### Adjusting biaxial strain in the (001) plane to set the strain normal to the plane of Cd2Hg3Te3Se2 (Imm2)

The question was at which biaxial strain in the (001) plane the strain normal to the plane of Cd2Hg3Te3Se2 (Imm2) reached 1.6 %, within 0.3 %. It was answered with Stillinger-Weber calculations in LAMMPS 22 Jul 2025. Runs were available for -3, -1.5, +1.5 and +3 %, and only for these.

The search began at +3 %, which gave -3.4 %. It is known that a crystal that is stretched in a plane usually gets thinner across it. With the value too low, -1.5 % was chosen next and gave 1.7 %. The search ended here, since the result was within the tolerance.